Target: a Debye temperature of 490.96 K, within 7.00 K, among 13 crystals of space group P2 that contain oxygen. Each candidate is calculated in turn using PET-OMat-S in UPET 0.3.1.

Listed below is the mean atomic mass of each candidate, known beforehand.

```
candidate   mean atomic mass (u)
MgZnMo2O8                     34
ZnCdW2O8                      56
ZrHfTiMoO8                    45
HfTi2SnO8                     43
MgZnTe2O8                     39
HfV2WO8                       49
ZrHf2MoO8                     56
TiV2WO8                       38
MgMnW2O8                      48
MgZnW2O8                      49
MgHgW2O8                      60
Fe2WMoO8                      43
Hf2WGeO8                      62
```

The choice is guided by earlier results for crystals of space group P2 that contain oxygen: where the mean atomic mass is higher, the Debye temperature is mostly lower.

1. The first candidate is HfV2WO8, with a Debye temperature of 400.69 K.
2. That is too low. The next candidate has a lower mean atomic mass: MgZnTe2O8 (39 u), which gives 489.57 K.

Close enough to 490.96 K, so this crystal is the one looked for.